The band gap of MgZnO2 (Pmmn) as a function of biaxial strain in the (010) plane

Problem: determine the biaxial strain in the (010) plane that gives MgZnO2 (Pmmn) a band gap of 2.122 eV ± 0.020 eV. Method: LDA, as run in GPAW 26.7.0. All calculations used structures previously relaxed with PBEsol. The admissible settings are -2, -1, 0, +1 and +2 %, and no values between them are computed.

Starting at -2 %, the calculation gives 2.599 eV. An extreme setting was used first, and the value it produced is above the target. Because no setting lies further out, the search proceeds inward to 0 %, which gives 2.338 eV. The last two results, joined by a straight line, meet the target at about +1.7 %. At +2 %, the available setting closest to this, the result is 2.130 eV. This agrees with the target of 2.122 eV to within the tolerance, which ends the search after three runs.

For reference, the runs described so far are listed below in chronological order.

```
strain (%)	band gap (eV)
-2	2.599
0	2.338
2	2.130
```